Goal: among 13 crystals of space group P3m1 that contain tin, find one with a volume per atom of 25.91 Å³ (tolerance 0.60 Å³). Each candidate is calculated separately in the unnamed code at the r2SCAN level.

Candidates with their known mean atomic mass:

| candidate | mean atomic mass (u) |
|---|---|
| SiSn2 | 89 |
| K2GeSnSb2 | 86 |
| CuAuPdSn2 | 121 |
| Ge3Sn | 84 |
| SiGe3Sn2 | 81 |
| Ge2Sn | 88 |
| Mg4SiSn3N8 | 37 |
| Zn2SnO3 | 50 |
| Si3Ge3Sn2 | 67 |
| Ag2AuSn | 133 |
| Si5Ge5Sn2 | 62 |
| Si2Ge3Sn | 65 |
| Si3SnC2 | 38 |

For crystals of space group P3m1 that contain tin, earlier results link a higher mean atomic mass with a larger volume per atom in most cases. Candidates are picked with this in mind.

The first calculation, for Si3SnC2, gives 15.79 Å³. The result is below target. Next comes Ge3Sn, whose mean atomic mass is higher at 84 u, and it gives 25.82 Å³. This is the crystal that was looked for, so the search stops here.